# The mean nearest-neighbour distance of PtSn2Se2S4 (P3m1) as a function of pressure, and where it hits the target

At which pressure does the mean nearest-neighbour distance of PtSn2Se2S4 (P3m1) reach 2.5482 Å, within 0.0009 Å? We answer this with PBE+D3(BJ) calculations in VASP. Only the settings 0, 1, 2, 3 and 4 GPa are available, so the search is limited to these values.

Run one is at 1 GPa. It gives 2.5526 Å. Our value is too high, and pressure usually brings the atoms closer together. The search therefore moves to 3 GPa, where we get 2.5440 Å. From the last two runs, a linear estimate points to 2.0 GPa. Rounding to the nearest available setting, we run at 2 GPa and obtain 2.5482 Å. The value lies within the tolerance of the target, so no further runs are needed.